An ionisation energy of 5.663 eV, within 0.050 eV, is wanted from one of 16 films that contain gallium. Calculations with PBEsol in CP2K 2026.2 test the candidates one after another. The geometries come from an earlier relaxation with r2SCAN. From earlier calculations, the candidates have these band gaps:

<table>
<tr><th>candidate</th><th>crystal structure</th><th>film</th><th>band gap (eV)</th></tr>
<tr><td>GaInAs2(11-20)</td><td>P3m1</td><td>6.2 Å</td><td>0.89</td></tr>
<tr><td>AlGa4Sb2As3(11-20)</td><td>R3m</td><td>6.2 Å</td><td>0.16</td></tr>
<tr><td>Ga5As3P2(100)</td><td>Imm2</td><td>7.9 Å</td><td>1.05</td></tr>
<tr><td>Ga4CdBi4S(010)</td><td>R3m</td><td>6.6 Å</td><td>0.15</td></tr>
<tr><td>Ga2SbAs(11-20)</td><td>P3m1</td><td>4.2 Å</td><td>1.47</td></tr>
<tr><td>Al3Ga2Sb4P(11-20)</td><td>R3m</td><td>8.5 Å</td><td>0.73</td></tr>
<tr><td>InGaZnO4(11-20)</td><td>R3m</td><td>6.6 Å</td><td>1.52</td></tr>
<tr><td>Ga2BSbAs2(11-20)</td><td>P3m1</td><td>3.9 Å</td><td>1.27</td></tr>
<tr><td>LiGaPb2O6(10-10)</td><td>P-31m</td><td>9.3 Å</td><td>0.44</td></tr>
<tr><td>AlGa2In2P5(010)</td><td>Cm</td><td>7.9 Å</td><td>1.28</td></tr>
<tr><td>Ga3In2As4P(11-20)</td><td>R3m</td><td>8.2 Å</td><td>1.03</td></tr>
<tr><td>Ga3As2P(100)</td><td>I-4m2</td><td>8.0 Å</td><td>0.96</td></tr>
<tr><td>AlGaIn3P5(11-20)</td><td>R3m</td><td>6.1 Å</td><td>0.64</td></tr>
<tr><td>Ga2AsN(100)</td><td>Pmn2_1</td><td>5.4 Å</td><td>0.92</td></tr>
<tr><td>Al4GaSb5(100)</td><td>Imm2</td><td>4.4 Å</td><td>1.38</td></tr>
<tr><td>AlGaAsN(11-20)</td><td>R3m</td><td>3.6 Å</td><td>2.10</td></tr>
</table>

A guide for films that contain gallium: when the band gap is larger, the ionisation energy is mostly higher. Earlier results show this. The first candidate is GaInAs2(11-20). Its ionisation energy comes out as 5.256 eV. The result falls short of the target, so a larger band gap is needed. AlGa2In2P5(010) has 1.28 eV and gives 5.398 eV. With a straight line through the last two results, we expect the target near a band gap of 2.01 eV. We take AlGaAsN(11-20) (2.10 eV) and get 5.671 eV. So this crystal is the one. The search took three runs.